The task: find the biaxial strain in the (0001) plane at which Te (P3_121) has an in-plane stress of -0.54 GPa, within 0.09 GPa. We calculate with PBE+D3(BJ) in Quantum ESPRESSO. Runs are available at -2, -1, +1 and +2 % and at no other setting, so the answer must be one of these.

The first run, at +1 %, gives 0.42 GPa.

The value so far is too high. Since more stretching needs more tensile stress, we move to -1 %, which gives -0.48 GPa.

With this value inside the tolerance, the search is complete after two runs.